Tuning the minimum optical phonon frequency of Zr3HfO8 (I-42m) by pressure

Target: a minimum optical phonon frequency of 118 cm⁻¹ for Zr3HfO8 (I-42m), within 3 cm⁻¹. The setting varied is pressure, and the minimum optical phonon frequency is calculated with SevenNet-l3i5+D3(BJ) using SevenNet. Runs are available only at 0, 3, 6 and 12 GPa.

At 0 GPa, the starting point, the result is 60 cm⁻¹. The first run used the setting at one end of the range, and its value came out too low. Only settings on one side remain, so 3 GPa is next. It gives 78 cm⁻¹.

A straight line through the last two runs reaches the target at about 9.7 GPa. The nearest available setting is 12 GPa, which gives 116 cm⁻¹. This lies within tolerance of the target of 118 cm⁻¹, and the search ends after three runs.